At which biaxial strain in the (0001) plane does the volume per atom of MoSeS (P6_3mc) reach 19.110 Å³, give or take 0.040 Å³? Calculations with PBE+D3(BJ) in GPAW 26.7.0 can answer that. Only 0, +0.8, +1.6 and +2.4 % are available as settings for the runs.

To begin with, a run at 0 % gives 18.380 Å³. The value so far is too low. Since stretching a crystal usually gives it more volume, the next setting to try is +0.8 %, which gives 18.622 Å³. A linear estimate from the last two runs points to about +2.41 %. The nearest setting we can use is +2.4 %, and it gives 19.107 Å³. That is within the tolerance, so the search ends here after three runs.